## Candidates among point defects in crystals that contain selenium with a prescribed change in volume per atom

Sought: a crystal among 9 point defects in crystals that contain selenium whose change in volume per atom is -0.5 %, within 0.1 %. The change in volume per atom is obtained with r2SCAN+D3(BJ) in VASP, for one candidate at a time.

Listed below, for each candidate, is the distance to the site's neighbours as obtained in earlier calculations.

<table>
<tr><th>candidate</th><th>crystal structure</th><th>defect</th><th>mean distance to neighbours (Å)</th></tr>
<tr><td>In2TeSe</td><td>R3m</td><td>Bi-doped, cell of 28 atoms</td><td>2.88</td></tr>
<tr><td>WMoSeS3</td><td>P3m1</td><td>Nb-doped, cell of 24 atoms</td><td>2.45</td></tr>
<tr><td>ZrSnSe3S</td><td>P3m1</td><td>Al-doped, cell of 24 atoms</td><td>2.58</td></tr>
<tr><td>NbMoSe3S</td><td>P3m1</td><td>P-doped, cell of 24 atoms</td><td>2.43</td></tr>
<tr><td>CdPSe3</td><td>R-3</td><td>25% S</td><td>2.36</td></tr>
<tr><td>HfSn2SeS5</td><td>P3m1</td><td>P-doped, cell of 36 atoms</td><td>2.61</td></tr>
<tr><td>NbW3Se6S2</td><td>P3m1</td><td>P-doped, cell of 36 atoms</td><td>2.40</td></tr>
<tr><td>NbMoSe2S2</td><td>P3m1</td><td>I-doped, cell of 24 atoms</td><td>2.82</td></tr>
<tr><td>WMo3Se4S4</td><td>R3m</td><td>Br-doped, cell of 24 atoms</td><td>2.65</td></tr>
</table>

The choice was guided by earlier results for point defects in crystals that contain selenium, in which the change in volume per atom is mostly larger where the distance to the site's neighbours is larger.

The calculation for the first candidate, Br-doped WMo3Se4S4, yields 0.4 %. Since the value is too high, a candidate with a smaller distance to the site's neighbours is chosen. Al-doped ZrSnSe3S (2.58 Å) gives -2.1 %. The straight line through the two latest results indicates a distance to the site's neighbours of about 2.62 Å. Among those left, P-doped HfSn2SeS5, at 2.61 Å, is nearest. It yields -0.4 %. The target -0.5 % is thereby met, so this crystal was taken as the one looked for.